Aim: to find which of 15 crystals that contain oxygen has a mean nearest-neighbour distance of 1.603 Å, within 0.020 Å. The mean nearest-neighbour distance is calculated with r2SCAN in the unnamed code, one candidate at a time.

The mean atomic mass of each candidate is already known and is listed below.

```
candidate          mean atomic mass (u)
Li2NbVO6 (P4/m)                      25
Y2Zr2O7 (Fd-3m)                      43
V2WO6 (P4_2/mnm)                     42
K3NaS2O8 (P-3m1)                     24
TiGeO4 (I4_1/a)                      31
Hf2N2O (C2/m)                        80
TaPO4 (Cmmm)                         46
InCuO (P-42m)                        65
SiGe2SnO8 (P1)                       35
SiO2 (P2_1/c)                        20
Ca2GeO4 (P2_1/c)                     31
SrMgTi2O6 (Fm-3m)                    30
Si3GeO8 (R3m)                        24
NaLi2Rh3O6 (C2/m)                    37
WO3 (ReO3 type)                      58
```

Among crystals that contain oxygen, earlier calculations indicate that a higher mean atomic mass usually goes with a larger mean nearest-neighbour distance, and the search is guided accordingly.

The first candidate is SrMgTi2O6, and its mean nearest-neighbour distance comes out at 2.089 Å.

The result exceeds the target. The next candidate therefore has a lower mean atomic mass: SiO2 (20 u), which gives 1.608 Å.

This crystal is therefore the one sought, and no further candidates are examined.